In this example we had 10 crystals that contain cobalt and wanted to find one with a formation energy of -0.442 eV/atom, within 0.020 eV/atom. We calculated the formation energy with WC in SIESTA 5.4.2, one candidate at a time. We already had the mean atomic mass of all candidates, as shown in the table below.

```
candidate   structure  mean atomic mass (u)
CoGe2          I4/mmm                  68.1
MnFeCo3Pt3       R-3m                 109.1
TiCoNi2Si4         Pm                  42.1
Li2CrCoP2       P-4m2                  31.1
TaCo6W         P4/mmm                  89.8
MnFeCo3Ni3       R-3m                  58.0
TaCo6Mo        P4/mmm                  78.8
CoPd5Ge3         Amm2                  89.9
CoRu5           P-3m1                  94.0
AlCo             R-3m                  43.0
```

We used a trend seen in earlier results for crystals that contain cobalt: those with a higher mean atomic mass mostly had a higher formation energy. This guided which candidate we picked.

The search started with TaCo6W. The calculation gave -0.187 eV/atom. This was too high, so next we chose a crystal with a lower mean atomic mass: CoGe2, whose mean atomic mass is 68.1 u. It gave 0.157 eV/atom. With CoGe2 the value went the wrong way, even though the rule of thumb said otherwise. The mean atomic mass was clearly not the only factor. We kept searching. Since the value was too high, the next candidate needed a lower mean atomic mass. We took Li2CrCoP2 (31.1 u), which gave -0.639 eV/atom. From a linear estimate through the last two points, the target lay near a mean atomic mass of 40.3 u. The nearest candidate left was TiCoNi2Si4, with 42.1 u. Its result was -0.449 eV/atom. The value lay within the tolerance, so this crystal was the one, and the search was complete after four runs.